Using PET-OMat-S+D3(BJ) in UPET, we look for the biaxial strain in the (0001) plane that brings the volume per atom of Al2SbAs (R3m) to 25.68 Å³, within 0.03 Å³. We restrict the search to -0.5, 0, +0.5 and +1 %, since these are the only settings at which a run is possible.

At 0 %, our first run yields 25.88 Å³.

The last value is too high, and stretching a crystal usually gives it more volume. So we step to −0.5 %, where the calculation returns 25.69 Å³. We are now within the tolerance, so no further run is needed. The search takes two runs in total.